## Which biaxial strain in the (0001) plane gives Ge7Sn (P3m1) the density we want?

The task is to find the biaxial strain in the (0001) plane at which Ge7Sn (P3m1) has a density of 5.11 g/cm³, within 0.02 g/cm³, using PBEsol calculations in VASP. The calculations can only be run at a fixed set of settings: -1.5, 0, +1.5 and +3 %.

The first run, at 0 %, gives 5.37 g/cm³. The result so far is too high, and physics points the way: stretching a crystal usually lowers its density. Moving accordingly to +1.5 % gives 5.25 g/cm³.

By a linear estimate from the last two runs, the target lies near +3.2 %. The run at +3 %, the nearest setting available, gives 5.12 g/cm³. With that, the target of 5.11 g/cm³ is met within the tolerance after three runs.

The table below lists every run described above, in the order in which it was made.

```
strain (%)  density (g/cm³)
0                      5.37
1.5                    5.25
3                      5.12
```